Of 9 crystals of space group P3m1, one was sought with a mean nearest-neighbour distance of 2.389 Å, within 0.010 Å. The mean nearest-neighbour distance was calculated candidate by candidate, using r2SCAN+D3(BJ) in the unnamed code.

Candidates, with their mean atomic mass already known:

```json
[
  {"candidate": "InB5PN5", "mean atomic mass (u)": 22.49},
  {"candidate": "AsTeI", "mean atomic mass (u)": 109.81},
  {"candidate": "Zn2Cd4TeS5", "mean atomic mass (u)": 72.36},
  {"candidate": "ZrHfSe2S2", "mean atomic mass (u)": 81.96},
  {"candidate": "AlGa2P3", "mean atomic mass (u)": 43.23},
  {"candidate": "Mo2TeSe2S", "mean atomic mass (u)": 84.92},
  {"candidate": "AlGa2Sb3", "mean atomic mass (u)": 88.62},
  {"candidate": "AlGa2As3", "mean atomic mass (u)": 65.20},
  {"candidate": "Al8Se5S3", "mean atomic mass (u)": 44.18}
]
```

The next candidate was chosen using earlier results for crystals of space group P3m1, in which a higher mean atomic mass mostly came with a larger mean nearest-neighbour distance.

The search began with ZrHfSe2S2. Result: 2.594 Å. Too high, so a crystal with a lower mean atomic mass was taken next: AlGa2As3 (mean atomic mass 65.20 u). It gave 2.442 Å. To bring the value down toward the target, a lower mean atomic mass was tried: Al8Se5S3, at 44.18 u, which gave 2.392 Å. The value fell within the tolerance, so the search ended with this crystal.